For Zr4CN3 (Pm-3m), the biaxial strain in the (001) plane is varied until the volume per atom reaches 12.1 Å³ within 0.1 Å³. All runs use PET-MAD-S 1.6 in UPET. Only the settings -4.5, -3, -1.5 and 0 % are supported for runs.

The search starts at 0 %, where the result is 12.4 Å³. -3 % is chosen next because the value is too high and stretching a crystal usually gives it more volume. The calculation returns 11.8 Å³. A straight line through the last two runs reaches the target at about -1.5 %. The nearest available setting is -1.5 %, which gives 12.1 Å³. This value is close enough to the target, and the search stops here.